A target effective hole mass among crystals of three elements

The task is to pick, from 8 crystals of three elements, one with an effective hole mass of 1.56 mₑ, allowing 0.07 mₑ either way. The effective hole mass of each candidate is calculated with LDA+U in VASP 6.6.1, one at a time. Keep in mind that a different method, PBEsol, was used to relax the crystal structures before these calculations were done. The following table gives, for each candidate, the band gap found in earlier calculations.

| candidate | structure | band gap (eV) |
|---|---|---|
| Sr3TeO6 | R-3 | 3.2 |
| Y2Mn2O7 | Fd-3m | 1.3 |
| ZnCr2O4 | I4_1/amd | 2.6 |
| TiTeO4 | Cmmm | 1.1 |
| SnTeO4 | Cmmm | 0.6 |
| Mg2Pt3O8 | P6_3mc | 1.0 |
| GeTeO4 | Cmmm | 0.5 |
| SiCO4 | P2_1 | 6.2 |

Among crystals of three elements, earlier results show that the effective hole mass is mostly larger when the band gap is larger. This guided which candidate we tried. Our first choice is SiCO4, with a calculated effective hole mass of 2.48 mₑ. Since we are above the target, we look for a smaller band gap. For Sr3TeO6 it is 3.2 eV, and the result is 1.92 mₑ. The last two results define a straight line, which meets the target at a band gap of about 1.3 eV. Of the remaining candidates, Y2Mn2O7 with 1.3 eV is nearest to this, and it gives 1.51 mₑ. This is the crystal we were looking for, so the search ends here after three runs.